The aim is the biaxial strain in the (0001) plane at which TiSnS4 (P-3m1) has a volume per atom of 19.499 Å³ (tolerance 0.040 Å³). Runs were done with LDA in CP2K 2026.2. Only -1.6, -0.8, 0, +0.8 and +1.6 % can be run, and nothing in between.

I began at +1.6 % and got 19.873 Å³. The last value is too high, and stretching a crystal usually gives it more volume. The next setting is therefore +0.8 %, with a result of 19.698 Å³.

Fitting a line through the last two results puts the target near -0.11 %. I ran the nearest setting, 0 %: 19.525 Å³. This meets the target within the tolerance. Total: three runs.